**Searching among crystals that contain tin for a given formation energy**

Among 10 crystals that contain tin, we seek one whose formation energy is -0.78 eV/atom, to within 0.03 eV/atom. Each candidate is calculated in turn with r2SCAN+D3(BJ), using VASP. For all candidates, the mean atomic mass is known in advance. The values are as follows.

| candidate | structure | mean atomic mass (u) |
|---|---|---|
| Sn2TeSe2S | Pm | 92.5 |
| TiSnSeS3 | P3m1 | 57.0 |
| ZnGa2SnO6 | P-6m2 | 42.0 |
| MgSnTeSe | P-6m2 | 87.4 |
| Sn4Te3SeS4 | Pm | 88.7 |
| ZrSnSe3S | Pm | 79.8 |
| TaReSn2S8 | Pmm2 | 71.8 |
| HfSnS4 | P3m1 | 70.9 |
| Hf2SnTe2Se4 | P3m1 | 116.3 |
| Sn2SeS3 | C2/m | 68.8 |

The choice is guided by a tendency seen in earlier results for crystals that contain tin: a higher mean atomic mass mostly goes with a higher formation energy.

The first candidate is Sn4Te3SeS4. Its formation energy comes out as -0.18 eV/atom. This is too high, so a crystal with a lower mean atomic mass is taken next: Sn2SeS3, with a mean atomic mass of 68.8 u. It gives -0.54 eV/atom. The last two results suggest, on a straight line, a mean atomic mass of about 55.5 u. We therefore calculate TiSnSeS3, whose mean atomic mass of 57.0 u is the closest remaining, and obtain -0.99 eV/atom. Consider what the calculations have established. By the guiding rule and the values already obtained, the sought crystal ought to have a mean atomic mass lying between 57.0 u and 68.8 u. Among the candidates not yet examined, none does. The search therefore finds no crystal, and the nearest result remains -0.99 eV/atom for TiSnSeS3.